### The band gap across crystals that contain sulfur and the search for a chosen value

The aim is to identify, among 10 crystals that contain sulfur, one with a band gap of 3.195 eV within 0.090 eV, and to this end the candidates are calculated one at a time with r2SCANh in VASP. Before these calculations were carried out, the crystal structures had been relaxed with a different method, PBEsol. The mean atomic mass of each candidate is already known and is listed in the table below.

```
candidate            mean atomic mass (u)
CdS (NiAs type)                      72.2
GaCdSbS4 (I-4)                       61.7
Mg2ZnHgSe2S2 (Amm2)                  67.1
CdS (rock salt)                      72.2
Zn2Pb2TeSe2S (P3m1)                 107.8
CaS (rock salt)                      36.1
TiAg4Se2S2 (Fmm2)                    77.9
MgS (rock salt)                      28.2
ScAuTeS (Pmm2)                      100.4
Li2ScBiS4 (C2/m)                     49.5
```

The choice of candidates is guided by earlier results for crystals that contain sulfur, in which the band gap is mostly smaller where the mean atomic mass is higher. Starting with Zn2Pb2TeSe2S, the calculation gives a band gap of 1.177 eV. This falls short of the target, and the search therefore turns to a crystal with a lower mean atomic mass, namely GaCdSbS4 (61.7 u). Its result is 1.365 eV. With the value too low, the next choice is MgS, which has a lower mean atomic mass of 28.2 u and gives 4.071 eV. A straight line through the last two results puts the target at a mean atomic mass of about 39.0 u. Among the remaining candidates, CaS comes nearest, with 36.1 u, and it gives 3.375 eV. Since this is too high, a crystal with a higher mean atomic mass is taken next: Li2ScBiS4, with a mean atomic mass of 49.5 u, which gives 2.388 eV. Across the five runs carried out, no crystal met the requirement. The guiding rule and the values already obtained indicate that the desired mean atomic mass should lie between 36.1 u and 49.5 u, and because none of the untried candidates falls inside these bounds, the search was brought to an end. The nearest value was found for CaS, namely 3.375 eV.